Finding the biaxial strain in the (11-20) plane that gives ZnHgS2 (R3m) a chosen density

At which biaxial strain in the (11-20) plane does the density of ZnHgS2 (R3m) reach 5.921 g/cm³, within 0.007 g/cm³? We answer this with PBE calculations in CP2K 2026.2. The calculations cover only the settings -2.4, -1.6, -0.8 and 0 %.

The first run, at 0 %, gives 5.823 g/cm³. The value so far is too low. Since stretching a crystal usually lowers its density, the next run moves to -1.6 %, which gives 5.923 g/cm³. With this value inside the tolerance, the search stops. It takes two runs in all.